Sought here is the share of I replaced by H that gives NaI (rock salt) a shear modulus of 18.3 GPa within 0.5 GPa. The values come from PET-OMAD-S in UPET. At settings other than 0, 25, 75 and 100 %, no runs can be done.

The search begins at 25 %, with a result of 9.9 GPa. That is too low, and one run does not show which way to go, so a second run follows at 75 %. It gives 11.6 GPa. Since the last step fell short, the next run goes further, to 100 %, and gives 18.2 GPa. This falls within the tolerance, so the search for 18.3 GPa ends with three runs.